## The strain along a shortest lattice vector under uniaxial stress at which W3SeS5 (single layer) reaches a chosen band gap

Using GFN1-xTB in tblite, we calculate the band gap of W3SeS5 (single layer) at several values of the strain along a shortest lattice vector under uniaxial stress until it reaches 2.067 eV, within 0.010 eV. Calculations are available only at 0, +0.75, +1.5 and +2.25 %, so the answer has to be chosen from among these settings.

At 0 %, the first run gives a value of 2.153 eV. We started at one end of the available settings, and the value there is too high. Only the settings on the opposite side can help, so the next run uses +1.5 % and yields 2.044 eV.

Because the target is enclosed by the runs at 0 % and +1.5 %, we try +0.75 % between them and find 2.098 eV. No available setting meets the tolerance. The settings +0.75 % and +1.5 % are neighbours and their results bracket 2.067 eV, but both miss it by too much. The best we can offer is +1.5 %, which gives 2.044 eV, while linear interpolation between the two places the target at roughly +1.18 %.

The following table gathers the runs from the steps above, kept in the sequence in which they were made.

| strain (%) | band gap (eV) |
|---|---|
| 0 | 2.153 |
| 1.5 | 2.044 |
| 0.75 | 2.098 |